Which of 14 films that contain oxygen has an electron affinity of 3.6 eV, within 0.2 eV? We calculate the electron affinity for one candidate at a time, using PBEsol in Quantum ESPRESSO 7.5. Earlier calculations give the band gap of each candidate. The table below lists these values.

| candidate | crystal structure | film | band gap (eV) |
|---|---|---|---|
| Al2SiO5(001) | Cmcm | 13.6 Å | 4.926 |
| Sr2Cd3O5(001) | – | 12 Å, Sr at the surface | 0.536 |
| GaAgO2(11-20) | P3m1 | 6.3 Å | 0.839 |
| Sc2O3(100) | C2/m | 11.3 Å | 3.722 |
| ZnCdO2(11-20) | P3m1 | 8.4 Å | 0.747 |
| SrTiO3(100) | I4/mcm | 5.5 Å | 3.178 |
| Ag2CO3(001) | P2_1/m | 9.8 Å | 1.123 |
| PbSO3(010) | P2_1/m | 8.0 Å | 2.542 |
| Au2O3(010) | Fdd2 | 12.8 Å | 0.227 |
| AgBiO2(010) | C2/m | 5.3 Å | 1.311 |
| TaCuO3(11-20) | R-3c | 7.8 Å | 1.372 |
| MgZn2O3(010) | Imm2 | 9.7 Å | 1.766 |
| LaCO(010) | C2/m | 5.9 Å | 2.651 |
| PbO2(110) | rutile | 7.1 Å | 0.416 |

Earlier results for films that contain oxygen show that those with a larger band gap mostly have a smaller electron affinity. We use this to guide the choice.

The search opens with LaCO(010), whose electron affinity turns out to be 1.6 eV. Too low. To bring the value up, we move to a smaller band gap. The next candidate is GaAgO2(11-20) with 0.839 eV, and it gives 5.3 eV. From the last two points, a straight line gives a band gap of about 1.672 eV for the target. We pick MgZn2O3(010), whose band gap of 1.766 eV is nearest, and obtain 4.4 eV. A linear estimate from the last two results points to a band gap of about 2.590 eV. Among the remaining crystals, PbSO3(010) is closest at 2.542 eV, and it yields 3.5 eV. We are now within the tolerance, so this is the crystal the search was meant to find.